Searching crystals that contain cobalt for a wanted degree of spin polarisation near the Fermi level

The goal here is to find, among 10 crystals that contain cobalt, one with a degree of spin polarisation near the Fermi level of 18.91 %, within 2.00 %. Candidates were calculated one after another with LDA in CP2K. The crystal structures were relaxed beforehand with PBE, a different method from the one used for the values here. The mean atomic mass of every candidate is already known and is listed below.

| candidate | structure | mean atomic mass (u) |
|---|---|---|
| Fe3Co | Fm-3m | 56.6 |
| Co2SeI2O | P4mm | 77.8 |
| Fe3CoB2 | Fmm2 | 41.3 |
| Fe2CoNi | P4/mmm | 57.3 |
| FeCoNi2B2 | Fmm2 | 42.3 |
| CoCu3Ag | Imm2 | 71.5 |
| Co4Cu3Ag | I4/mmm | 66.8 |
| Fe2CoNi | P2/m | 57.3 |
| FeCo | R-3m | 57.4 |
| ZrCoH3 | Cmcm | 30.6 |

Among crystals that contain cobalt, a higher mean atomic mass has mostly gone with a higher degree of spin polarisation near the Fermi level in earlier results, and the search uses this. First in line is FeCoNi2B2. Its degree of spin polarisation near the Fermi level is 40.53 %. Above the target, so the search turns to a lower mean atomic mass. For ZrCoH3, with a mean atomic mass of 30.6 u, the result is 1.99 %. A linear estimate from the last two results points to a mean atomic mass near 35.7 u. The closest remaining candidate is Fe3CoB2, at 41.3 u, which yields 27.26 %. After three runs, the search stops without a match. Going by the results so far and the rule that guided the search, the crystal we want should have a mean atomic mass between 30.6 u and 41.3 u, but none of the candidates not yet computed falls in that range. The closest result came from Fe3CoB2, at 27.26 %.